**Which biaxial strain in the (11-20) plane gives Si3Ge2 (R-3m) the wanted mean nearest-neighbour distance**

At which biaxial strain in the (11-20) plane does Si3Ge2 (R-3m) reach a mean nearest-neighbour distance of 2.411 Å, to within 0.002 Å? This is settled by Tersoff calculations run in LAMMPS. Of all possible settings, only 0, +1.5, +3 and +4.5 % can be used in a run.

Starting point +4.5 % yields 2.421 Å.
Result too high at this point. It is known that stretching a crystal usually moves its atoms apart. Following that, +3 % was tried and gave 2.410 Å.
Close enough to 2.411 Å. Done after two runs.